Finding the strain along [100] under uniaxial stress at which NiWO4 (P2/c) reaches a target uniaxial stress

We want to know at which strain along [100] under uniaxial stress the uniaxial stress of NiWO4 (P2/c) comes to 1.155 GPa, allowing 0.200 GPa either way. CHGNet 0.3.0 calculations in the chgnet package will tell us. Keep in mind that runs exist for -2.4, -1.2, +1.2 and +2.4 % only.

We start at −1.2 % and get −1.190 GPa.

The current value is too low. We know that more stretching needs more tensile stress. That points to +1.2 % as the next setting, and it gives 1.207 GPa. That meets the target of 1.155 GPa within the tolerance, and the search ends.